The question here is at which pressure the minimum direct gap of GaInN2 (P6_3mc) reaches 0.37 eV, within 0.01 eV. Calculations with PBEsol in VASP are used to answer it. Only the settings 0, 2, 4, 6 and 8 GPa were available for the runs.

First, 0 GPa is tried, giving 0.20 eV.

Because the opening run already used the outermost setting and came out too low, the search could move in one direction only. The next run used 4 GPa, with the result 0.29 eV.

A straight line through the last two runs reaches the target at about 7.6 GPa. The nearest available setting is 8 GPa, and it gives 0.37 eV.

The tolerance is satisfied at this point, which concludes the search.